## Lattice parameter c of Cu3Pd (P4/mmm) as a function of pressure

Task: find the pressure at which Cu3Pd (P4/mmm) has a lattice parameter c of 25.3056 Å, give or take 0.0100 Å. Each run uses PBEsol in VASP. Calculations can be run at 0, 1.5, 3 and 4.5 GPa, and at no other setting.

Run one, at 0 GPa, returns 25.4397 Å. The current value is too high. It is known that pressure usually shortens the lattice parameters. This points towards 3 GPa, which gives 25.3085 Å. This is within the tolerance, so the search ends.